Screening of films with (11-20) faces for a target surface energy

A surface energy of 0.39 J/m², within 0.08 J/m², is sought among 11 films with (11-20) faces. For this purpose, the candidates are calculated individually with VASP at the PBE level.

Earlier calculations provide the mean nearest-neighbour distance of every candidate, as summarised in the table below.

```json
[
  {"candidate": "MgCdS2(11-20)", "crystal structure": "P3m1", "film": "8.2 Å", "mean nearest-neighbour distance (Å)": 2.438},
  {"candidate": "Li2TaSbO6(11-20)", "crystal structure": "R-3", "film": "10.4 Å", "mean nearest-neighbour distance (Å)": 1.942},
  {"candidate": "Hf4C3N(11-20)", "crystal structure": "R-3m", "film": "6.6 Å", "mean nearest-neighbour distance (Å)": 2.139},
  {"candidate": "GaInAsP(11-20)", "crystal structure": "P3m1", "film": "4.1 Å", "mean nearest-neighbour distance (Å)": 2.400},
  {"candidate": "AlBPN(11-20)", "crystal structure": "P3m1", "film": "6.3 Å", "mean nearest-neighbour distance (Å)": 1.699},
  {"candidate": "Nb2CN(11-20)", "crystal structure": "P3m1", "film": "8.2 Å", "mean nearest-neighbour distance (Å)": 2.014},
  {"candidate": "KScTeS(11-20)", "crystal structure": "R3m", "film": "4.1 Å", "mean nearest-neighbour distance (Å)": 2.733},
  {"candidate": "FeCoNi(11-20)", "crystal structure": "P3m1", "film": "10.0 Å", "mean nearest-neighbour distance (Å)": 2.386},
  {"candidate": "PtTe2(11-20)", "crystal structure": "CdI2 type", "film": "4.1 Å", "mean nearest-neighbour distance (Å)": 2.591},
  {"candidate": "CuCl(11-20)", "crystal structure": "wurtzite", "film": "5.7 Å", "mean nearest-neighbour distance (Å)": 2.240},
  {"candidate": "CdTe(11-20)", "crystal structure": "wurtzite", "film": "11.7 Å", "mean nearest-neighbour distance (Å)": 2.823}
]
```

Among films with (11-20) faces, earlier results indicate that the surface energy is mostly lower where the mean nearest-neighbour distance is larger. This trend was used in selecting candidates.

A first calculation is performed for KScTeS(11-20) and yields a surface energy of 0.22 J/m².

A crystal with a smaller mean nearest-neighbour distance is required because the result lies below the target. MgCdS2(11-20), with a mean nearest-neighbour distance of 2.438 Å, is calculated next and gives 0.41 J/m².

This crystal is thus the one sought, and no further candidates were calculated. In total, two runs were made.